Among 10 crystals that contain copper, we looked for one with a formation energy of -1.40 eV/atom, within 0.05 eV/atom. The formation energy was calculated with LDA in VASP 6.6.1, candidate by candidate. The mean atomic mass was already known for every candidate. It is listed below.

\begin{tabular}{lrr}
\hline
candidate & structure & mean atomic mass (u) \\
\hline
CuSnO2 & P4mm & 54 \\
TiCu2Mo & P4mm & 68 \\
Mg3Cu3Ag2 & C222 & 60 \\
InCuAg & P3m1 & 95 \\
CdCuO2 & P4/mmm & 52 \\
Ti2VCu3 & P3m1 & 56 \\
Cu2GeSnO6 & R3 & 41 \\
Cu2SeO & C2 & 56 \\
InCuTe2 & I-42d & 108 \\
Sc4Al2CuAg & P4/mmm & 51 \\
\hline
\end{tabular}

Earlier results for crystals that contain copper showed a pattern. Those with a higher mean atomic mass mostly had a higher formation energy. This guided the choice.

1. The search began with CdCuO2, which gave -0.96 eV/atom.
2. This was too high. We picked Cu2GeSnO6, with a lower mean atomic mass of 41 u. The result was -1.43 eV/atom.

This was the one. It met the target of -1.40 eV/atom, and the search ended after two runs.